We search for the biaxial strain in the (11-20) plane that brings the in-plane stress of GaInO3 (R3c) to 3.574 GPa ± 0.800 GPa, using PBE in VASP. Runs are restricted to -3, -1.5, +1.5 and +3 %, with no intermediate settings possible.

At -3 %, the first calculation yields -8.729 GPa. The current value is too low. It is known that more stretching needs more tensile stress. Accordingly, +1.5 % comes next and yields 3.534 GPa. This is within the tolerance, so the search ends after two runs.